Finding the biaxial strain in the (0001) plane that gives LiTaO3 (R3c) a target volume per atom

At which biaxial strain in the (0001) plane does the volume per atom of LiTaO3 (R3c) reach 11.00 Å³, within 0.03 Å³? Calculations with PET-OMat-S in UPET answer this. Calculations can be run at 0, +1.2, +2.4 and +3.6 % and at no other settings.

Starting at 0 %, the result is 10.82 Å³. The current value is too low. Since stretching a crystal usually gives it more volume, the next run uses +2.4 %, which gives 11.19 Å³. A straight line through the last two runs reaches the target at about +1.2 %. The nearest available setting, +1.2 %, gives 11.00 Å³. With this result inside the tolerance, the search for 11.00 Å³ is complete.